Searching crystals that contain indium for a target transverse speed of sound

The task is to identify which of 13 crystals that contain indium reaches a transverse speed of sound of 0.75 km/s within 0.08 km/s. Calculations with MACE-MPA-0 in MACE 0.3.16 treat one candidate at a time. Earlier calculations give the volume per atom of each candidate, listed in the following table.

```
candidate            volume per atom (Å³)
InAsO3 (R3m)                         16.1
ZnGaIn3CdO8 (R3m)                    13.2
In3AsP2 (Imm2)                       27.6
Ba10Al10InSb (Pmm2)                  32.6
Y3In2N5 (R-3m)                       14.1
InCoNi (P3m1)                        14.8
LuIn2BiO6 (P-3m1)                    14.8
In5Ag (P4/mmm)                       25.3
Sc2Al3In3O12 (R3)                    11.0
LiMg6InO8 (P4/mmm)                   10.1
In3Ru2Pb (Pmma)                      22.4
GaIn3SbAs2P (Pm)                     28.7
YAl2InO6 (R3)                        11.3
```

Within crystals that contain indium, earlier results link a larger volume per atom to a smaller value of transverse speed of sound in most cases. The candidates are chosen accordingly.

The calculation for InAsO3, taken first, yields 2.23 km/s. Because the result is too high, In5Ag is calculated next. Its volume per atom of 25.3 Å³ is larger, and it yields 0.78 km/s. With this result the search for a crystal matching 0.75 km/s is complete.